This search asks which biaxial strain in the (0001) plane gives SnSiO4 (P312) a mean nearest-neighbour distance of 1.775 Å, to within 0.001 Å. Each step is a CHGNet 0.3.0 calculation in the chgnet package. We can compute the crystal only at -3, 0, +1.5 and +3 %.

At 0 %, the calculation returns 1.770 Å.
The value so far is too low. Since stretching a crystal usually moves its atoms apart, the next run moves to +3 %, which gives 1.779 Å.
A straight line through the last two runs reaches the target at about +1.7 %. The nearest available setting is +1.5 %, and it gives 1.774 Å.
That is within the tolerance, so the search stops here.